A search over pressure for a chosen lattice parameter a of TaVO5 (Pm)

Calculations with PBEsol in the unnamed code were used to determine at which pressure the lattice parameter a of TaVO5 (Pm) came to 3.7259 Å, within 0.0030 Å. Only the settings 0, 1.5, 3 and 4.5 GPa were available for the runs.

The first value obtained, at 0 GPa, was 3.7858 Å. At this stage the result was too high. It is known that pressure usually shortens the lattice parameters, so the search moved to 3 GPa. There the value was 3.7458 Å. Drawing a straight line through the last two results placed the target near 4.5 GPa. The closest setting available was 4.5 GPa, and it gave 3.7276 Å. Since this fell within the tolerance, the search stopped after three runs.